Finding the biaxial strain in the (100) plane that gives Cu2Ag3PdSn2 (Pm) a target volume per atom

At which biaxial strain in the (100) plane does Cu2Ag3PdSn2 (Pm) attain a volume per atom of 16.27 Å³, within 0.01 Å³? PBEsol calculations in VASP 6.6.1 address this. The accessible settings are limited to -1, -0.5, 0, +0.5 and +1 %.

At -1 %, the initial calculation yields 16.21 Å³.

Because stretching a crystal usually gives it more volume, a result that is too low points to -0.5 % as the next setting. This run gives 16.28 Å³. Agreement with the target of 16.27 Å³ is within the tolerance, which concludes the search after two runs.